Worked problem: a target mean nearest-neighbour distance among crystals that contain zirconium

Question: which of the 14 crystals that contain zirconium reaches a mean nearest-neighbour distance of 1.988 Å, within 0.020 Å? It is answered by calculating one candidate at a time with SevenNet-0 in SevenNet. The mean atomic mass of each candidate is already known:

| candidate | mean atomic mass (u) |
|---|---|
| Ba4ZrO6 (R-3c) | 66.96 |
| SrZrO3 (P4mm) | 45.37 |
| Sr2ZrPbO6 (Amm2) | 56.97 |
| Zr2GaTlO6 (Amm2) | 55.25 |
| ZrTiSi3Ge (C2) | 49.33 |
| ZrHfSnPbO6 (F-43m) | 69.16 |
| Zr2SeN (P4/mmm) | 68.86 |
| Zr2TiO6 (I4/mmm) | 36.26 |
| ZrHfAl4C5 (R3m) | 39.79 |
| ZrTiO4 (Pmmm) | 33.85 |
| Zr2Ti2CrN5 (Immm) | 40.02 |
| ZrSiO4 (Pmma) | 30.55 |
| ZrHfMn4 (P6_3mc) | 81.58 |
| Zr4Co7Ge6 (Im-3m) | 71.37 |

Since earlier results for crystals that contain zirconium mostly pair a higher mean atomic mass with a larger mean nearest-neighbour distance, this trend directs the search.

The first candidate is Ba4ZrO6, with a mean nearest-neighbour distance of 2.394 Å. That is too high, so a crystal with a lower mean atomic mass comes next: Zr2Ti2CrN5, with a mean atomic mass of 40.02 u. It gives 2.175 Å. To bring the value down, ZrSiO4 is taken next, since its mean atomic mass is lower (30.55 u). The result is 1.742 Å. Next comes Zr2TiO6, whose mean atomic mass of 36.26 u is nearest to 35.93 u, where a straight line through the last two results reaches the target. It gives 2.175 Å. From the last two results, a linear estimate points to a mean atomic mass of about 33.79 u. Of the remaining crystals, ZrTiO4, at 33.85 u, is nearest. It gives 2.020 Å. Result: no crystal found. From the results so far and the rule that guided the search, the wanted crystal should have a mean atomic mass between 30.55 u and 33.85 u, yet none of the untried candidates falls in that range. The closest result was that of ZrTiO4, with 2.020 Å.